Transverse strain of GaP (zinc blende) as a function of strain along [110] under uniaxial stress

For GaP (zinc blende), the question is which strain along [110] under uniaxial stress gives a transverse strain of 0.3 % within 0.1 %. Each run is an LDA calculation in SIESTA 5.4.2. The entries for this crystal cover -2, -1, +1 and +2 % and no other settings.

At -2 %, the starting point, the result is 0.5 %. The current result is too high, and a crystal that is stretched in one direction usually shrinks across it. The search therefore moves to +1 %. This gives -0.2 %. Drawing a straight line through the last two runs puts the target near -1.1 %. The closest available setting is -1 %, which gives 0.2 %. The result lies within the tolerance, and the search stops here.